This search looked for the strain along [1-100] under uniaxial stress that brought the transverse strain of Ba4Ta2O9 (P6_3/m) to -0.891 %, within 0.080 %, using r2SCAN calculations in the unnamed plane-wave code. The settings open to the runs were limited to -2.4, -1.2, +1.2 and +2.4 %.

At -1.2 %, the first result was 0.407 %. The last value was too high. The next setting, +1.2 %, was taken from the side indicated by the fact that a crystal that is stretched in one direction usually shrinks across it, and the run gave -0.444 %. From the last two runs, a linear estimate placed the target near +2.5 %. The closest setting that could be used was +2.4 %, where the value was -0.872 %. The result matched the target of -0.891 % within the tolerance, and no further runs were made.